Identifying crystals of space group R-3m with a target longitudinal speed of sound

The aim is to identify, from 16 crystals of space group R-3m, a crystal whose longitudinal speed of sound equals 3.5 km/s with a tolerance of 0.2 km/s. Candidates are calculated one after another with PET-OMat-S in UPET 0.3.1.

The table below gives the mean nearest-neighbour distance of each candidate, taken from previous calculations.

```
candidate	mean nearest-neighbour distance (Å)
Mg2ZnCdO4	2.1773
Y2Sc3N5	2.3216
Ta2Re3	2.7418
TaVB2	2.1982
ZnSiN2	2.0032
InBiTe2	3.2309
Bi2TeSe	3.1126
CdSnAs2	2.8561
Nb2SiC	2.3396
Ta2Nb2WGe5	2.6149
Hf4VN5	2.2205
CoNi2Cu2	2.4802
V3Mo2N5	2.0812
Sc4GaN5	2.2300
SnPbTe2	3.2309
Ge3SnTe4	3.0321
```

Earlier results for crystals of space group R-3m indicate that those with a larger mean nearest-neighbour distance mostly have a lower longitudinal speed of sound, and this trend guides the choice of candidates. The initial calculation, for Sc4GaN5, returns a longitudinal speed of sound of 8.5 km/s. As this exceeds the target, a crystal with a larger mean nearest-neighbour distance is chosen next: InBiTe2, with 3.2309 Å, which gives 2.5 km/s. From a linear estimate through the last two points, the target should lie at a mean nearest-neighbour distance of approximately 3.0641 Å. We therefore calculate Ge3SnTe4 (3.0321 Å), the nearest remaining candidate, obtaining 3.5 km/s. This crystal therefore meets the criterion of 3.5 km/s, and the search concludes after three runs.